The goal here is to find the share of Se replaced by Te at which ZnHgSe2 (P3m1) has a volume per atom of 27.95 Å³, within 0.50 Å³. We answer this with PBEsol, using VASP. The runs can only be made at the following settings: 0, 16.7, 66.7, 83.3 and 100 %.

The first run, at 16.7 %, gives 26.47 Å³.

The value is below the target. With only one run, the direction is not yet known, so we try 0 % next, which gives 25.58 Å³.

A straight line through the last two runs reaches the target at about 44 %. The nearest available setting is 66.7 %, which gives 29.21 Å³.

Here the search stops without success. The results for the neighbouring settings 16.7 % and 66.7 % fall on opposite sides of 27.95 Å³, and both miss the tolerance. The closer one is 66.7 %, at 29.21 Å³. A straight-line estimate between them gives about 44 %.